### Band gap across crystals that contain fluorine: locating a target value

Which of 15 crystals that contain fluorine reaches a band gap of 4.315 eV, to within 0.300 eV? Candidates are calculated in turn with HSE06@PBE in GPAW. Geometries come from a separate, earlier relaxation with PBE. For all candidates, the mean atomic mass is available beforehand:

```
candidate            mean atomic mass (u)
Cs2TlBiF6 (Fm-3m)                    79.3
CsBiF6 (R-3)                         57.0
Rb2SnF6 (P-3m1)                      44.8
Cs4KF5 (C2/m)                        66.6
KNbF6 (P4_2/mcm)                     30.7
BeF2 (P3_121)                        15.7
BaHfO2F2 (R3m)                       64.3
Ba2Cd2BiAsF2 (P4mm)                 102.7
Li2AgF3 (P-3m1)                      29.8
SnClF (P4/nmm)                       57.7
HfInN2F (P-6m2)                      68.1
SrCdF4 (P4/mmm)                      46.0
HgHF (half-Heusler)                  73.5
Cs2PdI2F4 (C2/m)                     78.0
InF3 (R-3c)                          43.0
```

Within crystals that contain fluorine, those with a higher mean atomic mass have mostly shown a smaller band gap in earlier results, and the selection follows this rule. First, Cs4KF5 is calculated, giving a band gap of 7.319 eV. With the result above the target, the search moves to a higher mean atomic mass and takes Cs2TlBiF6 (79.3 u), which gives 4.114 eV. With this result the crystal sought is found, and no further candidates are examined.